## Tuning the effective hole mass of Sc2GaInS6 (Cm) through the biaxial strain in the (001) plane

The effective hole mass of Sc2GaInS6 (Cm) depends on the biaxial strain in the (001) plane. We look for the biaxial strain in the (001) plane that gives 0.69 mₑ, within 0.01 mₑ. For this we run r2SCAN+rVV10 calculations in VASP. The crystal structures were relaxed beforehand with PBEsol. Only a fixed set of settings is available. These are -2, -1, 0, +1 and +2 %.

The first setting tried is +2 %. It yields 0.81 mₑ. The first run was made at an extreme setting. Its result was too high. That leaves only the settings on one side. The next choice is 0 %, which gives 0.74 mₑ. The last two runs give a linear estimate of about −1.4 %. The nearest available setting is −1 %. There we get 0.69 mₑ. This result matches 0.69 mₑ within the tolerance. So the search is complete.